# Finding the biaxial strain in the (0001) plane that gives AlAuO2 (P6_3/mmc) the strain normal to the plane we want

We now use VASP and PBEsol to find out at what biaxial strain in the (0001) plane the strain normal to the plane of AlAuO2 (P6_3/mmc) comes to -0.392 %, allowing a tolerance of 0.040 %. Each calculation has to use one of the settings listed here: -1, -0.5, +0.5 and +1 %.

A first run at -1 % returns 0.419 %.

So far the value is too high. Since a crystal that is stretched in a plane usually gets thinner across it, the next setting to try is +0.5 %, which gives -0.209 %.

The last two runs define a straight line, which crosses the target near +0.94 %. The closest setting on offer is +1 %. It gives -0.418 %.

This lies within the tolerance, so the search is finished after three runs.